Chlorine-doped crystals: screening by substitution energy

Calculations with PBE in VASP 6.6.1 are used to identify, among 12 chlorine-doped crystals, a crystal with a substitution energy of 8.8 eV, within 0.2 eV. Candidates are taken one at a time.

Earlier calculations give the following values of distance to the site's neighbours for the candidates.

```
candidate  crystal structure                                                                 defect  mean distance to neighbours (Å)
Pb2SeS                  R-3m                                             Cl-doped, cell of 28 atoms                            3.214
In2CO                   P3m1                                             Cl-doped, cell of 36 atoms                            2.724
AlGaO3                    Cm                                             Cl-doped, cell of 30 atoms                            2.285
Cd2As2O7                C2/m                                             Cl-doped, cell of 33 atoms                            2.862
Sr2TaGaO6               I4/m                                             Cl-doped, cell of 40 atoms                            2.401
Mg2ZnCdO4               P4mm                                             Cl-doped, cell of 32 atoms                            2.635
Zn6SeS5                 P3m1                                             Cl-doped, cell of 48 atoms                            2.580
Zn3Cd2O5                  Cm                                             Cl-doped, cell of 30 atoms                            2.558
Mg2TeS                    Cm  Cl-doped, +2.4% biaxial strain in the (11-20) plane, cell of 32 atoms                            2.842
ZnCdO2                   R3m                                             Cl-doped, cell of 28 atoms                            2.555
K2S             antifluorite                                             Cl-doped, cell of 24 atoms                            3.418
WB2                 P6_3/mmc                                             Cl-doped, cell of 48 atoms                            2.284
```

Among chlorine-doped crystals, earlier calculations indicate that those with a larger distance to the site's neighbours generally have a lower substitution energy, and the selection was made on this basis.

The search begins with Cl-doped Mg2TeS, which gives 0.0 eV.

The result lies below the target, so Cl-doped WB2, whose distance to the site's neighbours is smaller at 2.284 Å, is calculated next. It yields 8.7 eV.

Its value lies within the tolerance, and it is thus the crystal sought.